The question is at which share of S replaced by Se the formation energy of GaAg2BS4 (I-4) reaches -0.4407 eV/atom, within 0.0060 eV/atom. Calculations with HSE06 in the unnamed plane-wave code answer it. No settings other than 0, 25, 50, 75 and 100 % were accessible to the calculations.

The first run, at 0 %, gives -0.4866 eV/atom.

The value from the first run, made at an extreme setting, lies below the target. With the search thus confined to one side, 50 % follows and gives -0.4230 eV/atom.

A linear estimate from the last two runs puts the target near 36 %. The closest setting available is 25 %, which gives -0.4539 eV/atom.

Neither 25 % nor 50 %, adjacent among the available settings, gives a result within the tolerance, although the target of -0.4407 eV/atom lies between them. The better of the two is 25 %, with -0.4539 eV/atom. A straight line through both results meets the target at roughly 36 %.